The aim is to find, among 14 crystals of three elements, a crystal whose formation energy is -0.71 eV/atom within 0.10 eV/atom. Each candidate is calculated in turn with PBEsol in VASP 6.6.1.

Earlier calculations supply the volume per atom for all candidates, which are listed here.

| candidate | volume per atom (Å³) |
|---|---|
| SrTaO3 (cubic perovskite) | 13.021 |
| ZnInAs (half-Heusler) | 23.072 |
| NbPO4 (Cmmm) | 9.425 |
| AgIrRu2 (C2/m) | 14.285 |
| Mg5CdO6 (R3) | 12.520 |
| AgPO3 (R3m) | 13.520 |
| TaNbC2 (Pmm2) | 11.340 |
| DyAlO3 (R-3c) | 10.076 |
| TaNbN2 (P-6) | 11.248 |
| Al2In3Sb5 (R3m) | 32.448 |
| Zn5SeS4 (I-4m2) | 19.838 |
| FeNi6Sb (P4/mmm) | 11.550 |
| Al2TeSe2 (P1) | 26.886 |
| LaSnPb2 (P4/mmm) | 28.250 |

Earlier results for crystals of three elements show that those with a larger volume per atom mostly have a higher formation energy, and this guides the choice.

1. Calculated first, LaSnPb2 gives a formation energy of -0.54 eV/atom.
2. That is too high, so a crystal with a smaller volume per atom comes next: Al2TeSe2, with 26.886 Å³. It gives -0.65 eV/atom.

The answer is Al2TeSe2, with -0.65 eV/atom, after two runs.